## Tuning the density of NbMo3C2N2 (Pm) through the biaxial strain in the (010) plane

To find the biaxial strain in the (010) plane at which NbMo3C2N2 (Pm) attains a density of 8.541 g/cm³, within 0.010 g/cm³, we performed a series of PET-MAD-S 1.6 calculations with UPET 0.3.1. Since runs are possible only at -2.4, -1.6, -0.8 and 0 %, the answer is restricted to these values.

An initial calculation at 0 % yields 8.450 g/cm³.

It is known that stretching a crystal usually lowers its density. As the current result was too low, this pointed to -0.8 % as the next setting, and the run there gave 8.536 g/cm³. This value lies within the tolerance, so the search was complete after two runs.